The task is to find a crystal among 12 films with (110) faces that contain silicon whose density of states near the Fermi level is 0.93 states/eV per atom. A deviation of 0.03 states/eV per atom is allowed. We calculate one candidate after another with PBE in GPAW 26.7.0. Previous calculations provide the mean nearest-neighbour distance for all candidates. They are listed in the following table.

| candidate | crystal structure | film | mean nearest-neighbour distance (Å) |
|---|---|---|---|
| W5Si5Ge3C2(110) | – | 12 Å, C at the surface | 2.30 |
| NiPtSiGe(110) | P4mm | 4.8 Å | 2.44 |
| TiSi(110) | rock salt | 7.2 Å | 2.52 |
| TiVSi4(110) | F222 | 8.1 Å | 2.47 |
| MoSi2(110) | I4/mmm | 11.4 Å | 2.56 |
| ZrMoSi(110) | Fmmm | 8.8 Å | 2.60 |
| Al3Ru5Si2(110) | – | 11 Å, Si at the surface | 2.54 |
| Ti2ZnSi(110) | Pmmm | 6.8 Å | 2.70 |
| NiSi(110) | Pmmn | 8.9 Å | 2.32 |
| NiPtSi(110) | half-Heusler | 7.8 Å | 2.37 |
| VWSi4(110) | C2/m | 11.9 Å | 2.54 |
| TaReSi4(110) | C2/m | 9.0 Å | 2.54 |

Among films with (110) faces that contain silicon, a larger mean nearest-neighbour distance mostly goes with a higher density of states near the Fermi level. This is known from earlier results. It guides the choice of candidates. We start with Al3Ru5Si2(110). The result is 0.77 states/eV per atom. We are below the target. Next is ZrMoSi(110), with a larger mean nearest-neighbour distance of 2.60 Å. Its result is 0.94 states/eV per atom. The value agrees with 0.93 states/eV per atom within the tolerance. So this crystal is the one we wanted.